The aim is to find the thickness of a film with (001) faces at which Ru2Si (Pnma) attains a mean nearest-neighbour distance of 2.3885 Å, to within 0.0020 Å. Calculations with PET-OMAD-S in UPET 0.3.1 provide the answer. Only the settings 3.7, 7.4, 11.1 and 14.8 Å enter the calculations, so the answer must come from among them.

We begin at 11.1 Å and obtain 2.4146 Å. We need a second point to find the direction, as the result is too high. At 14.8 Å, the calculation yields 2.4209 Å. The step takes us away from the target, so the next run goes the opposite way, to 7.4 Å, and yields 2.4110 Å. The last step goes the right way but not far enough, so the next run moves further, to 3.7 Å, and gives 2.3884 Å. The value now falls within the tolerance, which ends the search after four runs.